# Adjusting biaxial strain in the (0001) plane to reach a target volume per atom for SiO2 (P3_221)

Search over biaxial strain in the (0001) plane for SiO2 (P3_221): the volume per atom should come to 12.42 Å³ within 0.02 Å³. Calculations: non-SCC DFTB, DFTB+ 25.1. Calculations can be done at -1, -0.5, 0, +0.5 and +1 % only.

Starting at 0 %, the result is 12.30 Å³.

The last result is too low, and stretching a crystal usually gives it more volume. The next run therefore uses +1 % and gives 12.54 Å³.

The last two points put the target near +0.50 % on a straight line. Run at +0.5 %, the nearest available, gives 12.41 Å³.

That lies close enough to the target of 12.42 Å³, and the search stops here after three runs.